## Minimum direct gap screening of crystals of two elements against a target value

The aim is to find which of 13 crystals of two elements has a minimum direct gap of 2.78 eV, to within 0.20 eV. The minimum direct gap is calculated for one candidate at a time with r2SCAN+D3(BJ) in the unnamed plane-wave code. The geometries used here are not relaxed with the same method as the properties. They come from an earlier relaxation with r2SCAN.

The table below lists the known mean atomic mass of each candidate.

```
candidate  structure  mean atomic mass (u)
TiO2            C2/m                    27
ZrO2            C2/m                    41
Si3N4         P6_3/m                    20
Si3Ge11           Cm                    63
Ga2O3           C2/m                    37
TiO2            Pnma                    27
ZnAs            Pbca                    70
SnO2            C2/m                    50
Nb2O5           C2/m                    38
ZnS              R3m                    49
CuP2          P2_1/c                    42
SiC              R3m                    20
ZnS             P3m1                    49
```

Among crystals of two elements, a higher mean atomic mass has mostly gone with a smaller minimum direct gap in earlier results. This trend is used to choose which candidate to try.

1. A first calculation, for SnO2, returns 1.89 eV.
2. With the value below the target, a candidate with a lower mean atomic mass is needed, and ZrO2 (41 u) gives 5.19 eV.
3. The result lies above the target. The next choice, ZnS (R3m), has a higher mean atomic mass of 49 u and gives 2.76 eV.

This crystal is therefore the one being looked for.